The question here is which of 9 crystals of space group C222 has a formation energy of -0.5884 eV/atom, within 0.1000 eV/atom. The formation energy is calculated with SevenNet-l3i5 in SevenNet 0.13.0, one candidate at a time.

For reference, these are the mean nearest-neighbour distances of the candidates, known from earlier calculations:

```
candidate,mean nearest-neighbour distance (Å)
Ti3Al4Ni2,2.62
Ti3TaSi8,2.55
Cr2MoSi6,2.47
Ti3MoSi8,2.54
Hf2GeO6,1.84
CoCuSn8,2.71
Cr2MoSn6,2.93
Cr2MoGe6,2.59
Zr3HfO8,2.08
```

What helps here is that, for crystals of space group C222, earlier results show a larger mean nearest-neighbour distance mostly going with a higher formation energy. I picked candidates on that basis.

I started with Cr2MoGe6, which gave -0.0136 eV/atom. Since the result is above the target, I moved to a smaller mean nearest-neighbour distance and took Ti3MoSi8 (2.54 Å), which gave -0.5696 eV/atom. Since that is close enough to -0.5884 eV/atom, this crystal is the one the search was meant to find, and the search ends after two runs.